For SrTi2SnO6 (P4/mmm), the pressure is changed until the density comes to 5.68 g/cm³, within 0.01 g/cm³. Method: PBEsol. Program: GPAW 26.7.0. Runs are available only at 0, 2, 4 and 8 GPa.

First run: 0 GPa, giving 5.56 g/cm³. The value so far is too low. Since pressure raises the density, the next setting is 4 GPa. It gives 5.68 g/cm³. That is close enough to 5.68 g/cm³. Search done after two runs.